Which of 11 crystals that contain lead reaches a maximum zone-centre phonon frequency without LO shift of 639.6 cm⁻¹, within 20.0 cm⁻¹? We answer by computing candidates in turn with PET-OMat-S in UPET.

The table gives the bulk modulus of the candidates, taken from earlier calculations.

```
candidate   structure  bulk modulus (GPa)
TiFe2PbO6          R3               144.6
Si4PbC5           I-4               178.6
NbAlPb2O6      P4/mmm               168.2
Rb2SrPbBr6     P2_1/c                16.0
Sc2Pd2Pb       P4/mbm                92.6
Pb6SeS5         P-3m1                48.0
V2GePb           Pmmm               110.7
LaZrGa2Pb2       Amm2                53.0
CdPbP2          I-42d                47.9
YRu3Pb2        P6/mmm               123.4
GeSnPb3            Cm                30.4
```

Previous results on crystals that contain lead indicate that the maximum zone-centre phonon frequency without LO shift is mostly higher where the bulk modulus is higher. The search relies on this trend. The first candidate is YRu3Pb2. Its maximum zone-centre phonon frequency without LO shift comes out as 226.2 cm⁻¹. The result is too low. We therefore pick a crystal with a higher bulk modulus: NbAlPb2O6, at 168.2 GPa. It gives 684.0 cm⁻¹. This exceeds the target. The next candidate has a lower bulk modulus. We choose TiFe2PbO6, with 144.6 GPa, which yields 635.4 cm⁻¹. It matches 639.6 cm⁻¹ within the tolerance. The search ends after three runs.